**Picking a crystal by its longitudinal speed of sound: a look at crystals that contain lanthanum**

Among 13 crystals that contain lanthanum, we calculate the longitudinal speed of sound of one candidate at a time with PBEsol in the unnamed plane-wave code, looking for one within 0.200 km/s of 7.417 km/s.

To guide the search, the mean atomic mass of each candidate is listed below:

| candidate | structure | mean atomic mass (u) |
|---|---|---|
| LaAl2GaO6 | R3 | 35.9 |
| Ca3La3CdPb | R-3m | 107.1 |
| LaY2Cu3O6 | C2/m | 50.3 |
| LaRh2 | cubic Laves | 114.9 |
| LaIrGe | I4_1md | 134.6 |
| La2AlGaO6 | C2/m | 47.1 |
| La2BrCl5 | Pm | 66.9 |
| NaLaTi2O6 | P4/mmm | 35.4 |
| LaN | wurtzite | 76.5 |
| LaN | rock salt | 76.5 |
| La3InO | Pm-3m | 109.5 |
| La2Br5Cl | Pm | 89.1 |
| LaSbO3 | R3m | 61.7 |

The choice is guided by a pattern seen earlier in crystals that contain lanthanum. Those whose mean atomic mass is higher mostly have a lower longitudinal speed of sound.

The first candidate is Ca3La3CdPb, with a longitudinal speed of sound of 3.193 km/s. That is too low, so the next pick has a lower mean atomic mass: NaLaTi2O6, at 35.4 u. It gives 7.997 km/s. Drawing a straight line through the last two points suggests a mean atomic mass of roughly 44.1 u. The nearest remaining candidate is La2AlGaO6 (47.1 u), which gives 6.571 km/s. A linear estimate from the last two results points to a mean atomic mass near 40.2 u. Of those still untested, LaAl2GaO6 is closest at 35.9 u, and it comes out at 7.340 km/s. That matches the target of 7.417 km/s, so this crystal is the one the search was after.